Searching films that contain bismuth for a target ionisation energy

Using HSE06@PBE in GPAW, we calculate the ionisation energy of 12 films that contain bismuth one by one until one reaches 4.96 eV, within 0.08 eV. The crystal structures were relaxed beforehand with PBE, a different method from the one used for the values here.

Earlier calculations give the band gap for every candidate, as listed below.

| candidate | crystal structure | film | band gap (eV) |
|---|---|---|---|
| TaSi2BiO8(100) | I-4m2 | 10.3 Å | 3.863 |
| AlBiO3(100) | C2/m | 11.8 Å | 3.661 |
| Al2Ga2BiSbP2(11-20) | – | 8 Å, Bi at the surface | 1.601 |
| Al2Ga2BiSb2As(11-20) | – | 9 Å, As at the surface | 1.145 |
| BiSb2I2Br(100) | P2_1 | 8.7 Å | 1.822 |
| Ga5Bi2Sb3(110) | – | 11 Å, Bi at the surface | 0.804 |
| BiSeCl(001) | Pnma | 7.8 Å | 2.482 |
| BiSb3Te5Se(010) | Cm | 4.3 Å | 2.134 |
| GaBiO3(001) | C2/m | 6.9 Å | 3.718 |
| Al2Ga2BiSb2P(11-20) | – | 9 Å, P at the surface | 1.072 |
| BiSI(010) | Pnma | 4.2 Å | 2.624 |
| Bi2Sb2Te3Se3(010) | Cm | 4.2 Å | 2.378 |

Earlier data on films that contain bismuth show a tendency that helps here. Those with a larger band gap mostly also have a higher ionisation energy, and the next candidate is chosen accordingly.

The first candidate is BiSeCl(001), with an ionisation energy of 6.52 eV. That is too high, so the next candidate has a smaller band gap: Ga5Bi2Sb3(110), with 0.804 eV. It gives 4.37 eV. A linear estimate through the last two results gives a band gap of about 1.264 eV. Next is Al2Ga2BiSb2As(11-20), with 1.145 eV, the closest among the remaining candidates. The result is 4.94 eV. The search ends with this crystal, after three runs.